An effective hole mass of 1.0 mₑ, to within 0.1 mₑ, is sought among 15 crystals of three elements. Each candidate in turn is calculated with r2SCAN+rVV10 in VASP 6.6.1.

For each candidate, the band gap is already known from previous calculations and is tabulated below.

\begin{tabular}{lrr}
\hline
candidate & structure & band gap (eV) \\
\hline
Mo2SeS3 & P2\_1/m & 0.929 \\
ZrPCl & P3m1 & 2.123 \\
Sn8Te5S3 & Cm & 0.628 \\
Ca3SbN & Pm-3m & 0.695 \\
TaGaC2 & P6\_3mc & 0.775 \\
MgPbS2 & P3m1 & 1.365 \\
BiIO & Pnma & 2.329 \\
Sn8TeSe7 & Cm & 0.806 \\
CrHg2O4 & C2/c & 0.808 \\
Sn2SeS & Amm2 & 0.355 \\
HfSnS4 & P3m1 & 1.482 \\
CaAg2S2 & P-3m1 & 1.240 \\
AlB2N3 & Fmm2 & 3.380 \\
PbTeO3 & P2\_1/m & 2.609 \\
Ca3PN & Pm-3m & 1.081 \\
\hline
\end{tabular}

Earlier results for crystals of three elements show that those with a larger band gap mostly have a larger effective hole mass. This trend, which holds for crystals of three elements, guides the choice of candidates. Beginning with MgPbS2, the result is 0.6 mₑ. The value is too low. A crystal with a larger band gap is taken next, ZrPCl (2.123 eV), and gives 1.3 mₑ. The last two results, taken on a straight line, point to a band gap of about 1.798 eV. Of those still untried, HfSnS4 (1.482 eV) lies closest, and it gives 0.9 mₑ. The crystal sought has therefore been found, after three runs.